The pressure at which the density of GeSiC2 (C2/m) reaches 4.589 g/cm³, within 0.009 g/cm³, is determined from PBE+D3 calculations performed with CP2K. The search was confined to the discrete settings 0, 1.5, 3 and 6 GPa.

The search is started at 3 GPa, where 4.686 g/cm³ is obtained. Because pressure raises the density and the current value was too high, 1.5 GPa was chosen for the next run, giving 4.639 g/cm³. Linear estimation based on the last two runs gives a setting of about −0.1 GPa. The run at 0 GPa, the closest available, results in 4.590 g/cm³. This result is within the tolerance, so the search was concluded.